**Finding the biaxial strain in the (001) plane that gives Cs2Ge2I3Br3 (Cm) the volume per atom we want**

For Cs2Ge2I3Br3 (Cm), we look for the biaxial strain in the (001) plane that brings the volume per atom to 35.955 Å³, within 0.100 Å³. Each run uses PBEsol in VASP 6.6.1. The runs are limited to -3.6, -2.4, -1.2 and 0 %, and nothing in between.

Our first try is at −3.6 %, and it comes out at 35.274 Å³. Right now we are too low. Here the physics helps: stretching a crystal usually gives it more volume. That points us to −1.2 %, which gives 36.740 Å³. A straight line through the last two runs hits the target at about −2.5 %. The nearest setting we can use is −2.4 %, and it gives 36.014 Å³. We now hit 35.955 Å³ within the tolerance, which finishes the search after three runs.